**Finding the biaxial strain in the (100) plane that gives Ca2SiO4 (I4/mmm) a set minimum direct gap**

For Ca2SiO4 (I4/mmm), the biaxial strain in the (100) plane that gives a minimum direct gap of 5.035 eV, within 0.005 eV, is sought with PBEsol calculations in Quantum ESPRESSO. Available settings for runs: -1, 0, +1 and +2 %, and none in between.

A first calculation at 0 % yields 5.076 eV. This is above the target. To find the direction, a second run follows at +1 %, giving 5.035 eV. The result lies within tolerance, and the search is complete after two runs.